A search over biaxial strain in the (001) plane for a target minimum direct gap of TiSiN2O (Cc)

We want to find the biaxial strain in the (001) plane at which the minimum direct gap of TiSiN2O (Cc) reaches 2.95 eV, within 0.01 eV. To answer this, we run calculations with LAK in VASP 6.6.1. Before these calculations, we relax the crystal structures with PBEsol. Only the settings -1.2, 0, +1.2 and +2.4 % are open to us for calculations.

The first run, at 0 %, gives 3.03 eV.

We are above the target but cannot yet tell which way to go, so we run at +1.2 % as well. This gives 2.95 eV. The result falls within the tolerance, so no further run is needed.